## Target elastic constant C44 of Pt3Sn (Cu3Au type) and the corresponding pressure

Calculations with PET-OMAD-S in UPET were used to find the pressure at which Pt3Sn (Cu3Au type) attains an elastic constant C44 of 82.54 GPa, within 2.00 GPa. No settings other than 0, 3, 6, 9 and 12 GPa can be used in the calculations.

Initially, a value of 71.64 GPa was obtained at 0 GPa. Since the first run, at the outermost setting, gave too low a value, only one direction was left open. Accordingly, 3 GPa was examined next, and 76.36 GPa was obtained.

According to a straight line through the two latest results, the target lies at about 6.9 GPa. At 6 GPa, the nearest possible setting, 82.35 GPa was obtained. This result is within the tolerance, so the search was concluded.